Calculations with PET-OMat-S in UPET were used to find at which biaxial strain in the (001) plane the strain normal to the plane of Fe3Ni2Pd (C2/m) came to 0.84 %, within 0.20 %. Only -2, -1, +1 and +2 % were available as settings for the runs.

At -2 %, the first result was 1.85 %.

The last value was too high. The next setting, -1 %, was taken from the side indicated by the fact that a crystal that is stretched in a plane usually gets thinner across it, and the run gave 0.88 %.

That value was close enough to 0.84 %, and the search stopped there, having taken two runs.